### BaAl2Te4 (I422): matching a target minimum direct gap by adjusting the thickness of a film with (100) faces

For BaAl2Te4 (I422), we look for the thickness of a film with (100) faces at which the minimum direct gap comes to 1.66 eV within 0.02 eV. All runs use PBEsol and are done in VASP 6.6.1. Runs can be done at 4.2, 8.5, 12.7 and 16.9 Å, but not at any setting in between or beyond.

The search begins at 8.5 Å, with a result of 2.06 eV. Since the result is too high and the direction is not yet known, we make a second run at 12.7 Å. The result is 1.80 eV. The direction was right, but the step fell short. Continuing to 16.9 Å gives 1.67 eV. That falls close enough to 1.66 eV, and the search is done.